**The density of GaIn2TlTe4 (I222) as a function of biaxial strain in the (100) plane**

The aim is to find the biaxial strain in the (100) plane that brings the density of GaIn2TlTe4 (I222) to 7.431 g/cm³ within 0.020 g/cm³, using PBEsol calculations performed in GPAW 26.7.0. The available runs are restricted to the settings -3.6, -2.4, -1.2 and 0 %.

A first calculation at 0 % gives 7.073 g/cm³. As the current value is too low and stretching a crystal usually lowers its density, the search moves to −2.4 %. The result there is 7.309 g/cm³. From the last two runs, a linear estimate puts the target at approximately −3.6 %. The next run is therefore at −3.6 %, the nearest setting available, and gives 7.423 g/cm³. With this result the target of 7.431 g/cm³ is met within the tolerance, and the search ends.